This entry records a search among 12 zinc-doped crystals for one with a change in volume per atom of -2.09 %, within 0.20 %. Candidates are calculated one after another with r2SCAN, using the unnamed plane-wave code.

The distance to the site's neighbours of each candidate, known from earlier calculations, is listed below.

| candidate | crystal structure | defect | mean distance to neighbours (Å) |
|---|---|---|---|
| AuSn | NiAs type | Zn-doped, cell of 32 atoms | 2.829 |
| GeTe | R3m | Zn-doped, cell of 32 atoms | 3.222 |
| AgBC4N4 | P-43m | Zn-doped, cell of 40 atoms | 1.987 |
| TiAu | P4/nmm | Zn-doped, cell of 32 atoms | 2.965 |
| NaIn2TlC2 | P-6m2 | Zn-doped, cell of 24 atoms | 3.606 |
| Al4CoAg | R-3m | Zn-doped, cell of 24 atoms | 2.583 |
| GaIn4Sb3As2 | Cm | Zn-doped, cell of 30 atoms | 2.590 |
| GaInP2 | Pmn2_1 | Zn-doped, cell of 32 atoms | 2.375 |
| NbAlO4 | Pbcn | Zn-doped, cell of 48 atoms | 2.025 |
| MnFeNi6 | Fm-3m | Zn-doped, cell of 32 atoms | 2.530 |
| YGa2N3 | P3m1 | Zn-doped, cell of 24 atoms | 2.074 |
| LiIn3 | Cu3Au type | Zn-doped, cell of 32 atoms | 3.097 |

The choice is guided by earlier results for zinc-doped crystals: in these, the change in volume per atom is mostly smaller where the distance to the site's neighbours is larger.

The first candidate is Zn-doped YGa2N3, with a change in volume per atom of 0.51 %.

Too high, so Zn-doped AuSn is chosen next for its larger distance to the site's neighbours of 2.829 Å. Its result is -0.41 %.

The value is above the target. The next candidate has a larger distance to the site's neighbours: Zn-doped LiIn3, at 3.097 Å, which gives -1.93 %.

That matches the target of -2.09 %, and the search stops after three runs.